# Matching a wanted band gap among crystals that contain cadmium

Which of 10 crystals that contain cadmium has a band gap of 1.673 eV, within 0.070 eV? We calculate the band gap for one candidate at a time, with r2SCAN in VASP. The formation energy of every candidate is already known from earlier calculations. Here they are.

| candidate | structure | formation energy (eV/atom) |
|---|---|---|
| ZnCd3S4 | P3m1 | −0.8162 |
| Mg2CdWO6 | Imm2 | −2.1892 |
| Cd3Te2Se | Cm | −0.6110 |
| Cd8Se5S3 | C2/m | −0.6637 |
| In2CdSnAs3P | P1 | −0.2770 |
| Mg2ZnCdHg2Te6 | Pmm2 | −0.5888 |
| MgCdHgO3 | Cm | −1.4237 |
| ZnCd9Hg2S12 | Cm | −0.7069 |
| Cd4Te2SeS | C2/m | −0.4968 |
| InCdS2Br | C2/m | −0.8594 |

A rule of thumb guides the next pick. In earlier results for crystals that contain cadmium, those with a higher formation energy mostly have a smaller band gap.

1. The search begins with Mg2ZnCdHg2Te6. The calculation gives 1.055 eV.
2. The result is below the target. We turn to a crystal with a lower formation energy: InCdS2Br, at −0.8594 eV/atom. Its result is 1.826 eV.
3. A linear estimate points to a formation energy near −0.8057 eV/atom. The nearest remaining candidate is ZnCd3S4, with −0.8162 eV/atom. Its result is 1.670 eV.

So the search has found its crystal. It took three runs.